For CsBSe3 (P2_1/c), we look for the share of B replaced by Ga giving a formation energy of −0.801 eV/atom, accepting results within 0.010 eV/atom. The calculations use SevenNet-0 in SevenNet. The workflow supports runs at the following settings only: 0, 25, 50, 75 and 100 %.

We start at 0 %, which gives −0.603 eV/atom. The first run used a setting at the end of the available range, and its result was too high. Only settings on one side therefore remain, and the next to try is 50 %, which gives −0.694 eV/atom.

Since the value has moved towards the target but not reached it, 100 % is tried next, with a result of −0.794 eV/atom. This lies within the tolerance, so the search ends.